# Band gap of Ga2InN3 (Imm2) as a function of thickness of a film with (010) faces

This search determines the thickness of a film with (010) faces that gives Ga2InN3 (Imm2) a band gap of 0.704 eV within 0.020 eV. Each run is a rev-vdW-DF2 calculation in CP2K 2026.2. The calculations use geometries relaxed earlier with PBE. Only the following settings can be computed: 5, 10, 15 and 20 Å.

The first run, at 5 Å, gives 0.963 eV.

The first run used the setting at one end of the range. Its value was too high. Only settings on one side are left, so 10 Å is next. It gives 0.805 eV.

Continuing in the same direction, the next run is at 20 Å and yields 0.652 eV.

The next run is placed at 15 Å, between 10 Å and 20 Å, whose results enclose the target. It gives 0.700 eV.

With this result the target of 0.704 eV is met within the tolerance, after four runs in total.